Among 12 tellurium-doped crystals that contain sulfur, one with a gap between filled and empty levels of 1.185 eV (tolerance 0.050 eV) is sought. Candidates are calculated one after the other with LDA in CP2K.

Previous calculations have established the distance to the site's neighbours of each candidate. These values are collected here.

```
candidate   crystal structure                             defect  mean distance to neighbours (Å)
GaInSeS                     –  Te-doped, sheet, cell of 36 atoms                            2.753
GaS                      R-3m         Te-doped, cell of 52 atoms                            2.584
SnS2                    Fd-3m         Te-doped, cell of 48 atoms                            2.833
ZnCdSeS                   R3m         Te-doped, cell of 28 atoms                            2.631
TiSnSeS3                 P3m1         Te-doped, cell of 24 atoms                            2.776
HgS               zinc blende         Te-doped, cell of 32 atoms                            2.751
ZnS                    P6_3mc         Te-doped, cell of 32 atoms                            2.511
GaIn3Se2S2               P3m1         Te-doped, cell of 32 atoms                            2.753
CdZnS2                   P3m1         Te-doped, cell of 36 atoms                            2.620
Ge2SeS3                     –  Te-doped, sheet, cell of 36 atoms                            2.719
Cd6SeS5                    Cm         Te-doped, cell of 24 atoms                            2.735
MoSeS                    C2/m         Te-doped, cell of 24 atoms                            2.685
```

For tellurium-doped crystals that contain sulfur, previous results indicate that the gap between filled and empty levels is mostly smaller where the distance to the site's neighbours is larger. This trend is used to choose candidates.

The search begins with Te-doped Ge2SeS3. Its calculated gap between filled and empty levels is 0.032 eV.

To bring the value up, we go to a smaller distance to the site's neighbours. The candidate Te-doped ZnS, at 2.511 Å, gives 1.594 eV.

From a linear estimate through the last two results, the target lies near a distance to the site's neighbours of 2.565 Å. The closest remaining candidate is Te-doped GaS, at 2.584 Å, which gives 1.362 eV.

Following a straight line through the last two results, the target should lie near a distance to the site's neighbours of 2.640 Å. The closest remaining candidate, Te-doped ZnCdSeS at 2.631 Å, gives 0.953 eV.

A straight line through the last two results places the target at a distance to the site's neighbours of about 2.604 Å. The closest remaining candidate is Te-doped CdZnS2 (2.620 Å), which gives 1.186 eV.

This crystal therefore meets the requirement, which completes the search.